Number of layers required for a target ionisation energy of MoS2 (P6_3/mmc)

The number of layers is sought at which MoS2 (P6_3/mmc) has an ionisation energy of 5.437 eV within 0.020 eV. Each run is an r2SCAN+rVV10 calculation in VASP 6.6.1. The crystal structures were relaxed beforehand with PBE+D3(BJ). Settings other than 1, 2, 3 and 4 layers are not available.

At 3 layers, the first result is 5.497 eV.

Too high, with no direction known from one run. A second run at 4 layers gives 5.447 eV. This meets the target within the tolerance, and no further runs are needed.